To locate the biaxial strain in the (010) plane giving a volume per atom of 18.6 Å³ (within 0.1 Å³) for W3MoSe2S6 (Imm2), a series of PBE+D3(BJ) calculations was run in VASP 6.6.1. The grid of settings comprised -2, -1, 0, +1 and +2 % only.

At 0 %, the initial calculation yielded 18.0 Å³. Because stretching a crystal usually gives it more volume, and the result up to that point was too low, +2 % was chosen next. It gave 18.6 Å³. This was within the tolerance, and the search ended.